Finding the biaxial strain in the (001) plane that gives SnO2 (rutile) a chosen volume per atom

For SnO2 (rutile), the task is to find the biaxial strain in the (001) plane at which the volume per atom equals 12.21 Å³ to within 0.02 Å³. The runs below are PET-MAD-S 1.6 calculations done in UPET. Keep in mind that the settings are fixed in advance. Only -0.75, 0, +0.75 and +1.5 % can be used.

As a starting point, we take 0 %. The result is 12.08 Å³. At this point the value is too low. It is known that stretching a crystal usually gives it more volume, so the search moves to +1.5 %. The result there is 12.33 Å³. From the last two runs, a linear estimate gives about +0.78 %. The run at +0.75 %, the nearest setting available, yields 12.20 Å³. With this result close enough to 12.21 Å³, the search ends after three runs.